Our aim is a lattice parameter c of 20.648 Å for CdHgSeS (R3m), within 0.020 Å, by choosing the pressure. We find the right setting through PBEsol calculations done with VASP 6.6.1. Keep in mind that runs are possible at 0, 1, 2 and 4 GPa and at no other settings.

The first run, at 0 GPa, gives 20.755 Å. The result is too high. Physics helps with the next choice here: pressure usually shortens the lattice parameters. Following this, we move to 2 GPa, which gives 20.532 Å. A linear estimate from the last two runs points to about 1.0 GPa. The nearest setting we can use is 1 GPa, and it gives 20.639 Å. The value at 1 GPa, 20.639 Å, lies within the tolerance, and we stop here after three runs.